The strain along [100] under uniaxial stress at which the density of TiSn3Se4S4 (Cm) reaches 4.951 g/cm³, within 0.006 g/cm³, is sought. It is determined by calculations with PBEsol in VASP. No settings other than -3, -1.5, 0, +1.5 and +3 % are available for runs.

A first calculation is made at 0 %, with the result 4.892 g/cm³. So far the value is too low. It is known that stretching a crystal usually lowers its density, and the search is therefore moved to -3 %, where 4.954 g/cm³ results. With this result inside the tolerance, the search is complete after two runs. Interpolation between the calculated points places exactly 4.951 g/cm³ at roughly -2.85 %.